Suppose we need a crystal with a formation energy of -0.75 eV/atom, within 0.06 eV/atom, from a set of 11 crystals of space group I4/mmm. Calculations with PBEsol in VASP 6.6.1 are done for one candidate after another. The following table gives the mean nearest-neighbour distance of the candidates, as found in earlier calculations.

```
candidate,mean nearest-neighbour distance (Å)
Cu2Rh,2.5385
ZrW2Si2,2.5034
Rb2HgO2,2.2869
La4Fe3O10,2.0786
Cd4Ni,2.6139
CaFe2As2,2.4480
HfTa2Nb2N5,2.1833
Rb2CaH4,2.4188
SrFePbBi,2.9669
BaCaPd4Bi4,2.9154
BaMnAsP,2.6859
```

For crystals of space group I4/mmm, a larger mean nearest-neighbour distance mostly goes with a higher formation energy, as earlier results show. We use this to choose among the candidates. The search opens with La4Fe3O10, whose formation energy is -2.62 eV/atom. This is too low, so we turn to a crystal with a larger mean nearest-neighbour distance: BaMnAsP, with 2.6859 Å. It gives -0.74 eV/atom. That settles the search: this crystal is the one that was looked for.